# Screening sheets that contain hydrogen for a target ionisation energy

Among 12 sheets that contain hydrogen, which one has an ionisation energy of 5.89 eV? The tolerance is 0.08 eV. Candidates are calculated one after another with r2SCAN+D3(BJ) in VASP.

The candidates and their band gaps, known from earlier calculations, are shown in the table below.

\begin{tabular}{lrr}
\hline
candidate & form & band gap (eV) \\
\hline
MgH2O2 & single layer & 4.02 \\
AlHO2 & 4 layers & 5.20 \\
CaH2O2 & single layer & 4.46 \\
Mg2H2O3 & 2 layers & 3.44 \\
SiH & 4 layers & 2.31 \\
CdH2O2 & 2 layers & 2.59 \\
MgAl2H8 & single layer & 5.47 \\
SnH4N2F2 & single layer & 4.33 \\
ScHO2 & single layer & 4.73 \\
LiHO & 5 layers & 4.59 \\
MgCdH4O4 & 2 layers & 3.11 \\
ZnCdH4O4 & 2 layers & 2.74 \\
\hline
\end{tabular}

For sheets that contain hydrogen, earlier results link the band gap and the ionisation energy. Where the band gap is larger, the ionisation energy is mostly higher. This guides the selection.

Candidate one is MgCdH4O4. Its calculated ionisation energy is 4.28 eV.

The result falls short of the target. So we choose ScHO2, whose band gap is larger at 4.73 eV. Its result is 5.42 eV.

A straight line through the last two results puts the target at a band gap of about 5.40 eV. Of the crystals left, MgAl2H8 comes nearest with 5.47 eV, and it gives 8.19 eV.

This is too high. A crystal with a smaller band gap is next: AlHO2, with 5.20 eV. It gives 5.89 eV.

This is the crystal that was looked for. No further candidates need to be checked.